Which biaxial strain in the (001) plane brings the in-plane stress of Ca3SnO (Pm-3m) to -1.08 GPa, within 0.20 GPa? Calculations with optB86b-vdW, done in VASP 6.6.1, settle this. Calculations can be done at -1.5, -0.75, +0.75 and +1.5 % and at no other setting.

At +1.5 %, the first run gives 1.81 GPa.

The value so far is too high. Since more stretching needs more tensile stress, the next setting is -0.75 %. It gives -0.97 GPa. This is close enough. The search stops.